To find the strain along [001] under uniaxial stress that brings the minimum direct gap of BN (zinc blende) to 8.69 eV (within 0.02 eV), I ran a series of PBEsol+D3 calculations in SIESTA. Runs are only possible at 0, +1.2, +2.4 and +3.6 %, so I'll stick to those.

My first run was at 0 %, which gives 8.87 eV. With the first run placed at one end of the range of settings and its result too high, all remaining candidates lie on a single side. Among them, +2.4 % comes next, and it gives 8.64 eV. The target lies between the results at 0 % and +2.4 %, so I tried +1.2 %, which is in between. It gives 8.75 eV. So the search ends without a match. The neighbours +1.2 % and +2.4 % straddle 8.69 eV, and neither is close enough. I would report +2.4 %, which gave 8.64 eV, and note that a linear estimate places the target near +1.9 %.